Tuning the mean nearest-neighbour distance of Co2NiRu2Si10 (R3m) by biaxial strain in the (0001) plane

For Co2NiRu2Si10 (R3m), we look for the biaxial strain in the (0001) plane that gives a mean nearest-neighbour distance of 2.3357 Å within 0.0007 Å, using r2SCAN calculations in VASP. We restrict the calculations to the settings 0, +1, +2 and +3 %, since the setup admits no others.

We start at 0 % and obtain 2.3297 Å. The current value is too low. Since stretching a crystal usually moves its atoms apart, the search moves to +1 %, which gives 2.3355 Å. The result meets the target of 2.3357 Å within the tolerance, so the search stops here.